# Determination of the thickness of a film with (11-20) faces that yields a prescribed maximum atomic spin moment in CoCu (WC type)

Calculations with PBEsol in SIESTA are used to find the thickness of a film with (11-20) faces for which CoCu (WC type) attains a maximum atomic spin moment of 1.867 μB, to within 0.005 μB. Prior to these calculations, the structures were relaxed with PBE. The settings considered here are restricted to 3.7, 5, 6.2 and 7.5 Å.

The first run, at 3.7 Å, yields 1.974 μB.

Since the result at the outermost setting already exceeded the target, only settings on one side were left. The calculation was then repeated with 5 Å, which gave 1.914 μB.

Although the value moved toward the target, it did not reach it, and the search is continued at 6.2 Å, which gives 1.903 μB.

The last step went in the right direction but not far enough, so 7.5 Å is tried next. It gives 1.868 μB.

This lies within the tolerance, and the search was concluded after four runs.